## Selection of a crystal with a given minimum direct gap from crystals that contain cadmium

Among 11 crystals that contain cadmium, a crystal with a minimum direct gap of 0.451 eV (tolerance 0.060 eV) is sought. Each candidate is calculated separately with r2SCAN+D3(BJ) in VASP. Structural relaxation was performed separately, with r2SCAN. Known values of mean atomic mass for all candidates:

| candidate | mean atomic mass (u) |
|---|---|
| Mg2ZnCd3S6 (P2/m) | 54 |
| InCdS2Br (C2/m) | 74 |
| Cd2SnO4 (Imma) | 58 |
| Cd3HgSe2S2 (Pmm2) | 95 |
| CdHgS2 (Pca2_1) | 94 |
| Mg3Cd2O5 (R-3m) | 38 |
| Zn3CdO4 (Pmm2) | 47 |
| CdCu2GeSe4 (I-42m) | 79 |
| Zn3CdSe4 (Pmm2) | 78 |
| Cd2TeS (R3m) | 96 |
| Zn2Cd2SeS3 (R3m) | 66 |

For crystals that contain cadmium, earlier results indicate that mean atomic mass and minimum direct gap mostly move in opposite directions: a higher mean atomic mass goes with a smaller minimum direct gap. This relation is used to select candidates. For Mg3Cd2O5, the first crystal calculated, the minimum direct gap comes out as 2.380 eV. Above target. Selecting a higher mean atomic mass: Cd2TeS, mean atomic mass 96 u, result 0.451 eV. The value lies within the tolerance around the target of 0.451 eV, so this crystal is the one sought.